Pressure required for a target lattice parameter a in InAlN2 (P3m1)

At which pressure does the lattice parameter a of InAlN2 (P3m1) reach 3.285 Å, within 0.002 Å? This is answered with PBEsol calculations in VASP 6.6.1. Runs are available only at 0, 1.5, 3, 4.5 and 6 GPa.

At 0 GPa the result is 3.307 Å. Current result: too high. Because pressure usually shortens the lattice parameters, the search moves to 3 GPa. Result: 3.285 Å. This is within tolerance. The search ends.